# Selection of single layers by electron affinity

The task is to identify which of 12 single layers has an electron affinity of 4.842 eV, within 0.090 eV. The electron affinity is calculated for one candidate at a time with PBE+D3(BJ) in GPAW. Structural relaxation was carried out in advance with PBEsol, not with the method used for the values reported here.

Values of the band gap from earlier calculations are available for all candidates and are tabulated below.

\begin{tabular}{lr}
\hline
candidate & band gap (eV) \\
\hline
Na2SnH6O6 & 3.99 \\
Ga2TeSe & 1.69 \\
BiPS3 & 0.74 \\
SnSe2 & 0.84 \\
Na2SnH6S6 & 2.82 \\
GaTe & 1.58 \\
As2Te3 & 0.91 \\
SnS2 & 1.65 \\
Bi2Se3 & 0.90 \\
MgCdCl4 & 4.59 \\
Si3Ge2SnP6 & 1.55 \\
As2Se3 & 1.55 \\
\hline
\end{tabular}

Previous results for single layers suggest that a larger band gap is mostly accompanied by a smaller electron affinity. The next candidate is chosen on this basis. A first calculation, for GaTe, gives 3.734 eV. Since the result falls short of the target, the next candidate should have a smaller band gap. This is BiPS3 (0.74 eV), which gives 4.833 eV. This crystal matches the target of 4.842 eV within the tolerance. The search ends after two runs.